We want the share of In replaced by Al at which GaIn3Te4 (I-42m) has a lattice parameter c of 6.5313 Å. A deviation of up to 0.0200 Å is acceptable. The calculations use PBEsol in GPAW 26.7.0. Only the settings 0, 33.3, 66.7 and 100 % are available for the calculations.

A first calculation at 0 % yields 6.8624 Å. The first setting lies at the end of the range. Its value is too high. So the search continues on the one side that is left, with 33.3 %. This gives 6.8454 Å. The direction is correct. The step was too small, so we try 66.7 %. This gives 6.6030 Å. We keep going in the same direction, to 100 %. The value there is 6.5431 Å. The result agrees with the target 6.5313 Å within the tolerance. We stop after four runs.

The table that follows repeats each run described above. The runs are given in the order in which they were made.

```
share replaced (%),c (Å)
0,6.8624
33.3,6.8454
66.7,6.6030
100,6.5431
```